At which strain along [1-100] under uniaxial stress does the mean nearest-neighbour distance of WMoTeSe3 (P3m1) attain 2.550 Å, within a tolerance of 0.001 Å? This question is addressed by PET-OMat-S+D3(BJ) calculations in UPET. The set of settings at which runs were possible comprises -2.25, -1.5, -0.75 and 0 % and no others.

A first calculation is made at 0 %, giving 2.567 Å.
The value obtained so far is too high. Since stretching a crystal usually moves its atoms apart, the next run used −1.5 %, which gave 2.556 Å.
A straight line through the last two runs reaches the target at approximately −2.32 %. The nearest available setting, −2.25 %, gives 2.550 Å.
This value lies within the tolerance, and the search therefore ends after three runs.